## Solution: a crystal among crystals that contain molybdenum with a set volume per atom

Among 10 crystals that contain molybdenum, we look for one with a volume per atom within 0.2 Å³ of 14.7 Å³. Calculations with PBE in VASP 6.6.1 are run for one candidate at a time. The mean atomic mass of every candidate is already known and is listed below.

| candidate | structure | mean atomic mass (u) |
|---|---|---|
| Ta2V3Mo3 | Pmm2 | 100.3 |
| Al4NiRhMo2 | R-3m | 57.7 |
| VPt4Mo | C2/m | 154.5 |
| CrWMo2N4 | P-3m1 | 60.5 |
| Ba2MnMoO6 | Fm-3m | 52.2 |
| Sm9FeMo4 | P6_3/mmc | 128.1 |
| NiCuMo | P3m1 | 72.7 |
| MnMo2B2 | P4/mbm | 53.7 |
| Ti2NbMo3N6 | P3m1 | 46.7 |
| W2MoGe6 | C222 | 99.9 |

For crystals that contain molybdenum, earlier results show that mean atomic mass and volume per atom mostly rise together: a higher mean atomic mass usually means a larger volume per atom. The choice follows from this.

We begin with CrWMo2N4. Its volume per atom comes out as 9.7 Å³.

Since the value is too low, we choose W2MoGe6, whose mean atomic mass is higher, at 99.9 u. Its result is 15.5 Å³.

The value exceeds the target, which points to a crystal with a lower mean atomic mass. NiCuMo has 72.7 u, and its calculation gives 13.2 Å³.

Across three runs, no crystal was found that meets the requirement. The reasoning is as follows: the rule and the results gathered so far point to a mean atomic mass between 72.7 u and 99.9 u, but none of the candidates still untried has a value in that window. The closest result was obtained for W2MoGe6, namely 15.5 Å³.